The task is to identify, among 9 crystals of two elements, a crystal whose maximum zone-centre phonon frequency without LO shift equals 291.60 cm⁻¹ within 9.00 cm⁻¹. Calculations are performed with MACE-MPA-0 in MACE for one candidate at a time. The table below gives the known mean atomic mass of all candidates.

| candidate | mean atomic mass (u) |
|---|---|
| V3C2 (Pnma) | 35.37 |
| LiGd (CsCl type) | 82.09 |
| SnSb7 (R3m) | 121.38 |
| RuS2 (rutile) | 55.06 |
| CaEu (WC type) | 96.02 |
| YSb (rock salt) | 105.33 |
| Cu5Pt (P-3m1) | 85.47 |
| NbZn2 (cubic Laves) | 74.56 |
| NiMo2 (I4/mcm) | 83.53 |

For crystals of two elements, earlier results indicate that a higher mean atomic mass mostly comes with a lower maximum zone-centre phonon frequency without LO shift, so the next candidate is picked accordingly.

For RuS2, with which the search opens, the result is 379.60 cm⁻¹. Since the result lies above the target, we turn to a crystal with a higher mean atomic mass, namely NbZn2 at 74.56 u. It gives 296.01 cm⁻¹. That agrees with the target of 291.60 cm⁻¹ closely enough, so this is the crystal in question, and the search stops.